At which strain along [111] under uniaxial stress does the density of Sc3SnB (Pm-3m) reach 4.356 g/cm³, within 0.005 g/cm³? I ran PBE calculations in VASP to find out. For this check, the available settings are -2, -1, 0, +1 and +2 %, so the answer has to come from one of those.

Starting point +2 %, result 4.295 g/cm³. Stretching a crystal usually lowers its density. Given that the value is too low, 0 % is the sensible next setting, and it gives 4.346 g/cm³. That moved toward the target but fell short. The next run, at -1 %, gives 4.371 g/cm³. This search ends without a match. The target, 4.356 g/cm³, falls between the results for the neighbouring settings -1 % and 0 %, and neither is close enough. 0 % comes nearest, with 4.346 g/cm³. A linear estimate puts the target at roughly -0.4 %.